Which of 13 crystals of space group P-4m2 reaches an effective hole mass of 0.45 mₑ, within 0.05 mₑ? To answer this, I computed the effective hole mass of one candidate at a time with PBEsol in VASP. The minimum direct gap of every candidate is known from earlier calculations and is given in the following table.

```
candidate      minimum direct gap (eV)
Zn3HgSe4                         0.448
Al2CO                            1.247
Al2Ga2As3P                       1.113
MgCd3S4                          1.454
Al3AsP2                          1.336
TaInO4                           3.053
Zr2Hf4SiGeO16                    3.870
Be2TeSe                          1.699
Al3CuAs2S2                       1.144
Ti2NiPtGe2                       0.649
Al3GaSb2As2                      0.744
Cd2TeS                           0.431
Cd2SeS                           0.684
```

Earlier results for crystals of space group P-4m2 show that those with a larger minimum direct gap mostly have a larger effective hole mass. I used this trend to guide the choice of candidates.

1. My first calculation was for Al3GaSb2As2, giving 0.15 mₑ.
2. Since the result is below the target, the next candidate was Al3CuAs2S2, with a larger minimum direct gap of 1.144 eV. This gave 0.43 mₑ.

This crystal is therefore the one I was looking for.